Screening crystals of two elements by maximum zone-centre phonon frequency without LO shift

Which of 11 crystals of two elements has a maximum zone-centre phonon frequency without LO shift of 553.7 cm⁻¹, within 30.0 cm⁻¹? We calculate the maximum zone-centre phonon frequency without LO shift for one candidate at a time, with PET-OMAD-S in UPET.

We already know the mean atomic mass for each candidate:

```
candidate,mean atomic mass (u)
SiC (P6_3mc),20.0
MnSi (CsCl type),41.5
CsCl (rock salt),84.2
WS3 (P6/mmm),70.0
SiS2 (P3_221),30.7
AlNi (C2/m),42.8
HfB2 (P6/mmm),66.7
WO3 (P4/nmm),58.0
SrTl (CsCl type),146.0
Bi4Sb (I4/mmm),191.5
SiGe3 (P-3m1),61.5
```

Among crystals of two elements, a higher mean atomic mass mostly goes with a lower maximum zone-centre phonon frequency without LO shift, as earlier results show. This guides our next pick.

The first candidate is Bi4Sb. Its maximum zone-centre phonon frequency without LO shift comes out as 75.2 cm⁻¹. Below the target. Next comes CsCl, with a lower mean atomic mass of 84.2 u. It gives 96.1 cm⁻¹. The result lies below the target. The next candidate needs a lower mean atomic mass. We take SiC (20.0 u) and get 910.5 cm⁻¹. A straight line through the two latest results points to a mean atomic mass near 48.1 u. The remaining candidate closest to this is AlNi (42.8 u). The calculation yields 387.8 cm⁻¹. We draw a straight line through the last two points. It predicts the target near a mean atomic mass of 35.6 u. The closest remaining candidate is SiS2 (30.7 u). Its result is 536.8 cm⁻¹. This crystal fits the target of 553.7 cm⁻¹. We end the search here.